The aim is to find the biaxial strain in the (111) plane at which Si (Pm-3m) has a strain normal to the plane of -1.17 %, to within 0.30 %. I use r2SCAN+D3(BJ) in VASP. I can run calculations only at the following settings: -2, -1, +1 and +2 %.

Starting at +2 %, I get -2.24 %.

So far the result is too low. Because a crystal that is stretched in a plane usually gets thinner across it, the next run used +1 %. It gives -1.24 %.

That is within the tolerance, so the search ends here.